### The share of S replaced by Te at which WMo3Se3S5 (Pm) reaches a target mean nearest-neighbour distance

We look for the share of S replaced by Te that brings the mean nearest-neighbour distance of WMo3Se3S5 (Pm) to 2.434 Å within 0.009 Å, using r2SCAN+rVV10 in VASP 6.6.1. Runs are possible at 0, 20, 60, 80 and 100 %, and at no other setting.

We start at 100 % and obtain 2.614 Å. The run at the extreme setting returns a value above the target. This leaves settings on one side only, and the next candidate there is 60 %. It yields 2.536 Å. The last two runs, joined by a straight line, reach the target near 8 %. The run at 0 %, the nearest setting, returns 2.434 Å. The result meets the target 2.434 Å within the tolerance, and we stop here after three runs.

Below, the runs appear in the order in which we perform them.

\begin{tabular}{lr}
\hline
share replaced (\%) & mean nearest-neighbour distance (Å) \\
\hline
100 & 2.614 \\
60 & 2.536 \\
0 & 2.434 \\
\hline
\end{tabular}